**Tuning the uniaxial stress of SiPbCl6 (C2) by strain along [100] under uniaxial stress**

The aim is to find the strain along [100] under uniaxial stress at which the uniaxial stress of SiPbCl6 (C2) reaches 0.319 GPa, within 0.040 GPa. This is determined by calculations with PBE+D3(BJ) in VASP 6.6.1. Runs are restricted to the settings -2.4, -1.2, +1.2 and +2.4 %.

The initial run is made at +1.2 % and gives 0.180 GPa. At this stage the result was too low. It is known that more stretching needs more tensile stress. Accordingly, the search moved to +2.4 %, where the calculated value was 0.342 GPa. As this is within the tolerance of the target value, no further runs were made. The search required two runs.